Let's find which biaxial strain in the (001) plane brings the band gap of CdPbS2O6 (Pm) to 2.655 eV, within 0.005 eV. The calculations use revPBE in SIESTA. Before these calculations, the crystal structures had already been relaxed with PBEsol. The set of possible runs is limited to -0.75, 0, +0.75 and +1.5 %.

So first we try 0 %. That gives 2.692 eV. That's over the target, and a single run doesn't show the direction. So we try +0.75 %, and that gives 2.665 eV.

That step went the right way, but not far enough, so we go further, to +1.5 %. It gives 2.642 eV. The search ends without a match. Settings +0.75 % and +1.5 % are neighbours, and the target of 2.655 eV lies between their results, but neither result is within the tolerance. The closer of the two is +0.75 %, at 2.665 eV. Drawing a straight line between the two results, the target would be reached at about +1.08 %.